Calculations with G0W0@PBEsol, run in VASP, are used to find the pressure that brings the minimum direct gap of AlP (zinc blende) to 4.43 eV, allowing 0.02 eV either way. Each structure had first been relaxed with PBEsol, a separate method from that used for the calculations themselves. The calculations can only be run at a fixed set of settings, however: 0, 1.5, 3 and 4.5 GPa.

A first calculation at 0 GPa comes out at 4.14 eV. The search began at an extreme setting, and the result came out too low. That leaves settings on one side only. Trying 3 GPa next gives 4.43 eV. Close enough to the target of 4.43 eV, that result ends the search.